I looked for the pressure that brings the lattice parameter c of GeSn (I-4m2) to 2.96 Å, within 0.01 Å, using PET-OMAD-S in UPET and trying one setting after another. Runs are possible only at 0, 2, 4 and 6 GPa, so that is the set of settings to choose from.

The first setting was 0 GPa, with a result of 3.04 Å. The value so far was too high, and since pressure usually shortens the lattice parameters, the next setting had to lie on the side that corrects this. I chose 2 GPa, which gave 3.01 Å. On a straight line through the previous two points the target falls at about 5.3 GPa. Taking the nearest setting, 6 GPa, gave 2.96 Å. Since this lies within the tolerance, the search was complete after three runs.